I wanted to know at which strain along [11-20] under uniaxial stress the volume per atom of Hg2PI (R3m) would come to 31.520 Å³, within 0.020 Å³. This was worked out with PBE+D3(BJ) calculations in ABINIT. The only settings at which runs could be carried out were -2.4, -1.2, 0, +1.2 and +2.4 %.

The search began at 0 %, with a result of 31.758 Å³. At this point the value was too high. From physics, stretching a crystal usually gives it more volume. Following this, −2.4 % was run next and gave 31.519 Å³. This met the target of 31.520 Å³ within the tolerance, so the search was complete.